Which pressure brings the volume per atom of SrTi2PbO6 (P4/mmm) to 11.391 Å³? We accept anything within 0.030 Å³. To find out, we run PET-OMAD-S in UPET. The catch is that runs exist for 0, 3, 6, 9 and 12 GPa and for nothing in between.

We start at 0 GPa. The result is 11.906 Å³. The value came out too high. What we know is that pressure lowers the volume per atom. So 3 GPa is the sensible next step. It gives 11.712 Å³. The last two runs define a straight line. That line reaches the target around 8.0 GPa. So we go to 9 GPa, which gives 11.371 Å³. This meets the target 11.391 Å³ within the tolerance. No more runs are needed.